**Following the density of Sr2ZrSnO6 (P4/m) as the biaxial strain in the (001) plane changes, up to the target value**

Using MACE-MPA-0+D3(BJ) in MACE, we look for the biaxial strain in the (001) plane that brings the density of Sr2ZrSnO6 (P4/m) to 5.87 g/cm³, within 0.01 g/cm³. Keep in mind, though, that runs are possible at -1, 0, +1 and +2 % and nowhere in between.

The first run is at 0 %, and it comes out at 5.78 g/cm³.

The value so far is too low, and since stretching a crystal usually lowers its density, the next setting to try is -1 %, which gives 5.87 g/cm³. So we have hit the target of 5.87 g/cm³ within the tolerance, and it took two runs in total.